# Finding the biaxial strain in the (001) plane that gives Ba3In2O6 (I4/mmm) a chosen minimum direct gap

At which biaxial strain in the (001) plane does the minimum direct gap of Ba3In2O6 (I4/mmm) reach 1.551 eV, within 0.010 eV? Calculations with LDA in ABINIT 10.8.3 answer this. All structures had first been relaxed, using r2SCAN. The choice is limited to -2.4, -1.6, -0.8 and 0 %, since runs are possible only there.

A first run at 0 % yields 1.406 eV. Too low at the end of the range: the first run leaves only one side to search. Running -1.6 % next gives 1.545 eV. That is close enough to 1.551 eV. The search needed two runs in all.